Adjustment of share of Zn replaced by Cd to set the density of SrHfZn4Sb4 (P2/m)

Sought: the share of Zn replaced by Cd that gives SrHfZn4Sb4 (P2/m) a density of 7.60 g/cm³ ± 0.01 g/cm³. Method: PBEsol. Program: VASP. Calculations are available only at 0, 25, 50, 75 and 100 %.

At 50 %, the calculation yields 7.46 g/cm³.
This is too low. The direction of the dependence is not yet known, so a second run is made at 75 %. It gives 7.53 g/cm³.
By a linear estimate from the two latest runs, the target lies at about 100 %. The run is made at 100 %, the nearest possible setting, and gives 7.60 g/cm³.
This satisfies the tolerance for the target value 7.60 g/cm³, and the search ends after three runs.